Density of crystals of space group P1: locating a target value

Among 8 crystals of space group P1, we look for one with a density of 6.9 g/cm³, to within 0.1 g/cm³. Candidates are calculated one after another with PBEsol in VASP. The candidates, with their known mean atomic mass:

| candidate | mean atomic mass (u) |
|---|---|
| Zn6As2PBr3 | 67.73 |
| K4Zn3CdO6 | 40.07 |
| Pd4TeSe4S3 | 80.45 |
| Si3SnSe4S4 | 53.92 |
| Ga4InAs2P3 | 63.65 |
| Hf3Si2Ge2SnO16 | 46.32 |
| HfSi2Ge2Sn3O16 | 41.33 |
| ZnHg5Te6 | 152.83 |

Within crystals of space group P1, earlier results show that candidates with a higher mean atomic mass mostly have a higher density. The next candidate is chosen accordingly.

1. The search begins with K4Zn3CdO6, which gives 4.3 g/cm³.
2. Too low, so a higher mean atomic mass is chosen: Pd4TeSe4S3, at 80.45 u. Result: 6.4 g/cm³.
3. The last result is too low, so the next candidate has a higher mean atomic mass: ZnHg5Te6, with 152.83 u. It gives 8.7 g/cm³.

After three runs, the search stops here. The rule and the results so far place the mean atomic mass of the wanted crystal between 80.45 u and 152.83 u. No untried candidate has a mean atomic mass in that range. The closest value came from Pd4TeSe4S3, with 6.4 g/cm³.